At which pressure does the band gap of CaS (rock salt) come to 1.982 eV, to within 0.007 eV? We answer this question with LDA calculations in CP2K 2026.2. The admissible settings for a run are 0, 1, 2, 3 and 4 GPa. No other values can be treated.

At 0 GPa, the initial run gives 2.111 eV. The first run was made at the extreme setting, and the value obtained is too high. Only settings on one side remain, so 2 GPa is taken next. It gives 2.035 eV. A linear estimate from the last two results places the target near 3.4 GPa. We therefore run at 3 GPa, the nearest setting available, and obtain 1.998 eV. We have moved the right way but have not yet gone far enough. A run at 4 GPa gives 1.961 eV. We conclude that the target of 1.982 eV cannot be met with the available settings. It falls between the results for 3 GPa and 4 GPa, neighbours in the list, and both miss the tolerance. The closest result, 1.998 eV, belongs to 3 GPa. A linear fit between the two points reaches the target at about 3.4 GPa.